I am searching 10 sheets that contain tellurium for an interlayer binding energy of 0.225 J/m², within 0.010 J/m², calculating one candidate at a time with LDA in GPAW 26.7.0.

Here is the layer spacing of each candidate, as known from earlier work:

```
candidate                           form  layer spacing (Å)
WTeS                  parallel, S over W             6.4126
CoTe2            turned 180°, Te over Te             5.8651
Bi2Te2Se            parallel, Te over Bi            10.1217
GaInTe2          turned 180°, Te over In             8.4604
B2TeC              turned 180°, B over B             6.2009
MoTe2            turned 180°, Te over Te             7.7202
HfTeS               parallel, Te over Hf             6.3397
WTeSe      turned 180°, Se over a hollow             6.8677
BiAsTeSe2           parallel, Te over Se            10.3260
Sb2TeSe2         turned 180°, Se over Se             9.6182
```

Earlier results for sheets that contain tellurium show that those with a larger layer spacing mostly have a lower interlayer binding energy. I use this to choose the next candidate. The first candidate is B2TeC, and its interlayer binding energy comes out as 0.418 J/m². That is too high, so next is a crystal with a larger layer spacing: Sb2TeSe2, at 9.6182 Å. It gives 0.264 J/m². The result is above the target, so I picked Bi2Te2Se, with a larger layer spacing of 10.1217 Å. Result: 0.223 J/m². Good enough: this crystal meets the target, and it took three runs.